Searching among crystals that contain carbon for a prescribed minimum direct gap

Among 13 crystals that contain carbon, a crystal with a minimum direct gap of 2.126 eV within 0.100 eV is sought. The candidates are calculated one after another with PBE in Quantum ESPRESSO 7.5. The crystal structures had previously been relaxed with PBEsol. The mean atomic mass is already known for each candidate and is listed in the following table.

```
candidate,structure,mean atomic mass (u)
TiSiC2,P6_3mc,25
LiC,Immm,9
HfSiC2,P3m1,58
GeCO4,Cc,25
ZrSiC2,P6_3mc,36
LiCuB2C2,P-3m1,19
SiC7,P3m1,14
SiSnC2,P3m1,43
Ti2Si3C5,P3m1,24
SnC5N8,I-4,21
SiPbC2,P3m1,65
CO2,P3_121,15
HfSi5C6,P3m1,33
```

For crystals that contain carbon, it is known from earlier results that the minimum direct gap is mostly smaller where the mean atomic mass is higher. This relation served as a guide in the search.

A value of 6.444 eV is found for the first candidate, CO2. The value is too high, and HfSiC2, having a higher mean atomic mass of 58 u, is therefore examined. It gives 0.824 eV. A straight-line estimate through the latest two results gives a mean atomic mass of about 48 u. Of the candidates not yet calculated, SiSnC2 lies nearest, at 43 u, and yields 2.097 eV. The candidate meeting the target is SiSnC2, with 2.097 eV.